# Dependence of the mean nearest-neighbour distance of Ti5VO10 (Amm2) on the biaxial strain in the (001) plane and search for a target value

Runs at different values of the biaxial strain in the (001) plane were performed with CHGNet 0.3.0 in the chgnet package in order to bring the mean nearest-neighbour distance of Ti5VO10 (Amm2) to 1.934 Å, within 0.001 Å. The set of settings for which runs are possible is limited to 0, +1, +2 and +3 %.

The first calculation, at 0 %, gives 1.931 Å. The last value was found to be too low. This points to the side of +1 %, because stretching a crystal usually moves its atoms apart, and a value of 1.934 Å was obtained with that setting. This result meets the target within the tolerance. The search was accordingly concluded, two runs having been made in all.